This section identifies which of 14 crystals that contain molybdenum has a longitudinal speed of sound of 6.15 km/s, within 0.10 km/s. We calculated candidates one by one with HSE06 in the unnamed plane-wave code.

We list below the volume per atom of each candidate. The values come from earlier calculations.

```
candidate          volume per atom (Å³)
NbMoSi4 (C2/m)                     13.9
Ti3MoN4 (P-6m2)                     9.6
Al5Mo (R32)                        15.2
MoP2 (C2/m)                        14.3
Al10WMo (P312)                     15.2
NbRuMo2 (F-43m)                    15.4
AlRu3Mo2 (P4/mmm)                  13.9
Al2W3Mo3 (R32)                     15.1
WMoSiGe3 (Amm2)                    14.5
CrMoP2 (P-6m2)                     13.0
TaMo2N3 (R32)                      10.1
Al10WMo (P321)                     15.2
VMo3N4 (P-3m1)                      9.5
InMo3 (P4/mmm)                     16.9
```

The choice of candidates followed a trend from earlier results for crystals that contain molybdenum. In these, the longitudinal speed of sound mostly falls as the volume per atom rises. The first calculation, for AlRu3Mo2, gives 6.63 km/s. The result exceeds the target. Al2W3Mo3, with its larger volume per atom of 15.1 Å³, gives 6.10 km/s. The result lies within the tolerance. This crystal is the one sought for a target of 6.15 km/s, found after two runs.